Our task is to find, among 13 crystals that contain caesium, a crystal whose electronic permittivity equals 3.471 within 0.050. Calculations with PBEsol in VASP are carried out for one candidate at a time. Earlier work has established the band gap of all candidates. The values are as follows.

| candidate | structure | band gap (eV) |
|---|---|---|
| Cs4H3F | Pm-3m | 1.97 |
| Cs3RbCl4 | Im-3m | 4.96 |
| CsCdF3 | cubic perovskite | 3.19 |
| CsYF4 | R-3m | 6.89 |
| Cs4SnS4 | P-43m | 2.32 |
| Cs2HgTe2 | Pbam | 1.76 |
| CsLiCl2 | P4/nmm | 5.17 |
| CsCuCl2 | P4/nmm | 1.51 |
| CsMgF3 | cubic perovskite | 6.88 |
| CsAsCl4 | Cmmm | 1.95 |
| Cs3NbO8 | I-42m | 2.88 |
| CsSrH3 | cubic perovskite | 2.52 |
| CsCl | CsCl type | 5.22 |

Since earlier results for crystals that contain caesium show that a larger band gap mostly accompanies a lower electronic permittivity, we let the band gap guide the choice.

For Cs2HgTe2, the first candidate, the electronic permittivity is found to be 4.798. The result exceeds the target. We therefore turn to CsCl, whose band gap is larger at 5.22 eV, and obtain 2.974. Too low a value calls for a smaller band gap. The next candidate is CsCdF3, at 3.19 eV, and it yields 2.684. Contrary to the guide, the value for CsCdF3 departs from the target. The band gap does not account for everything, and the search is continued. Since the value is too low, the next candidate should have a smaller band gap. We choose Cs4H3F (1.97 eV), which gives 3.130. The result falls short of the target. We therefore turn to CsAsCl4, whose band gap is smaller at 1.95 eV, and obtain 3.470. This meets the requirement, and the search is complete after five runs.